Among 10 crystals that contain silver, one with a band gap of 2.48 eV within 0.09 eV is sought. SCAN calculations in VASP 6.6.1 treat one candidate at a time. The crystal structures were relaxed beforehand with PBEsol.

Known values of mean atomic mass for all candidates:

| candidate | structure | mean atomic mass (u) |
|---|---|---|
| Li2AgF3 | P-3m1 | 30 |
| Ag2AuSn | P4/mmm | 133 |
| Cr2AgBiO8 | I-4 | 46 |
| AlCuAgPt | Pmmm | 98 |
| Sc2TiAgN4 | P-6m2 | 38 |
| Ga2CuAgO4 | P-6m2 | 47 |
| Ag3Sb | Pmm2 | 111 |
| Ag3PS3 | R3c | 64 |
| LiAg3I4 | P-43m | 105 |
| MnAgPtPb | P-43m | 141 |

Among crystals that contain silver, a higher mean atomic mass has mostly gone with a smaller band gap in earlier results. The choice of the next candidate relies on this, within crystals that contain silver only. A first calculation for Ga2CuAgO4 yields 0.65 eV. Below target, so a lower mean atomic mass is needed. Li2AgF3, at 30 u, gives 2.50 eV. With this result the crystal meets the target of 2.48 eV, after two runs in all.